Question: which of the 14 crystals of space group R3m reaches a lattice thermal conductivity at 300 K of 13.5 W/(m K), within 2.0 W/(m K)? It is answered by calculating one candidate at a time with PBEsol in VASP. From earlier calculations, the candidates have the Debye temperatures shown in the table.

```
candidate    elastic Debye temperature (K)
Ga5Sb3P2                            300.76
AlGa2In2Sb5                         224.64
MgZnO2                              465.48
Al4Sb3P                             312.35
Al3In2As2P3                         355.01
AlN                                 918.67
ScAlIn2N4                           624.08
GaAl3As4                            366.25
AlGa4P5                             447.88
Zn2BeS3                             417.40
MgZnSeS                             289.87
Si3Sn                               406.58
GeTe                                252.75
AlGaB2N4                            916.10
```

Earlier results for crystals of space group R3m show that those with a higher Debye temperature mostly have a higher lattice thermal conductivity at 300 K. This guides the choice of the next candidate.

Candidate one, Al4Sb3P, has a lattice thermal conductivity at 300 K of 19.5 W/(m K). That is too high, so a crystal with a lower Debye temperature comes next: MgZnSeS, with a Debye temperature of 289.87 K. It gives 14.1 W/(m K). The search therefore ends here, after two runs, with the crystal that reaches 13.5 W/(m K).